There are 10 films that contain lead to choose from. The target is an electron affinity of 4.0 eV, with a tolerance of 0.1 eV. The candidates are calculated one after another with PBE in SIESTA 5.4.2.

The next table shows one value per candidate. It is the band gap, taken from earlier calculations.

| candidate | crystal structure | film | band gap (eV) |
|---|---|---|---|
| Pb2SeS(100) | Pmmn | 8.6 Å | 1.3 |
| Pb5SeS4(11-20) | R-3m | 4.3 Å | 1.7 |
| Pb5Se2S3(100) | Imm2 | 4.3 Å | 1.7 |
| SiGe2Pb(100) | Pmn2_1 | 8.4 Å | 0.2 |
| Pb3TeSeS(010) | Imm2 | 9.5 Å | 0.9 |
| Sn2Pb3S5(010) | C2/m | 8.4 Å | 1.1 |
| Pb2TeS(110) | P4/mmm | 12.6 Å | 0.7 |
| Pb4TeS3(100) | C2/m | 14.2 Å | 1.3 |
| Pb3Te2S(10-10) | P-3m1 | 7.8 Å | 0.6 |
| YTaPb2O6(010) | Amm2 | 9.3 Å | 2.5 |

Among films that contain lead, a larger band gap mostly goes with a smaller electron affinity. This is known from earlier results. It helps us choose the next candidate.

1. For the first run, I chose Pb2SeS(100). Its calculated electron affinity is 3.4 eV.
2. The result falls short of the target. The next crystal needs a smaller band gap. Pb3Te2S(10-10) fits this with 0.6 eV. Its result is 3.9 eV.

The target of 4.0 eV is met within the tolerance. The search over crystals took two runs.